For TaGe2 (I4/mmm), we search for the strain along [100] under uniaxial stress that gives a volume per atom of 16.876 Å³, within 0.010 Å³, using rev-vdW-DF2 as implemented in CP2K. We compute this quantity only at 0, +1, +2 and +3 %.

The first run, at +1 %, gives 16.738 Å³.

The value so far is too low. Since stretching a crystal usually gives it more volume, the next run uses +2 %, which gives 16.812 Å³.

Drawing a straight line through the two latest results places the target at about +2.9 %. At the nearest setting, +3 %, we find 16.881 Å³.

The result meets the tolerance, and no further runs are needed.

We summarize all of these runs below, in the order in which they were made.

| strain (%) | volume per atom (Å³) |
|---|---|
| 1 | 16.738 |
| 2 | 16.812 |
| 3 | 16.881 |